## Films that contain phosphorus screened for a given ionisation energy

Which of 14 films that contain phosphorus has an ionisation energy of 5.190 eV, within 0.030 eV? Candidates were calculated one at a time with RPBE in GPAW. These calculations used structures relaxed previously with PBEsol.

The candidates, with their band gap from earlier calculations, were as follows.

```
candidate,crystal structure,film,band gap (eV)
AlGa2Sb2P(11-20),P3m1,4.2 Å,1.5
GaAlP2(11-20),R3m,7.7 Å,1.4
Al5As2P3(010),Imm2,9.8 Å,1.0
GaInSbP(11-20),R3m,8.4 Å,0.9
Al2Ga4SbAsP4(11-20),–,"8 Å, As at the surface",1.0
Ga4Sb2AsP(010),Cm,6.2 Å,0.2
In2SbP(11-20),P3m1,6.6 Å,0.7
In3AsP2(11-20),P3m1,8.4 Å,1.2
Al2SbP(110),–,"9 Å, P at the surface",0.8
GaP(110),zinc blende,11.5 Å,1.2
GaIn2As2P(010),Cm,6.2 Å,0.5
AlInAsP(010),Cc,4.1 Å,2.0
BPC2(110),P222_1,14.3 Å,0.4
AlIn2P3(010),Imm2,12.2 Å,1.4
```

Previous results for films that contain phosphorus indicated that the ionisation energy mostly rose with the band gap, those with a larger band gap having a higher ionisation energy. The search followed this.

The search began with AlIn2P3(010), which gave 5.229 eV. The value was above the target. A smaller band gap was needed, and GaP(110), at 1.2 eV, gave 5.208 eV. This was the crystal that was sought, and the search stopped after two runs.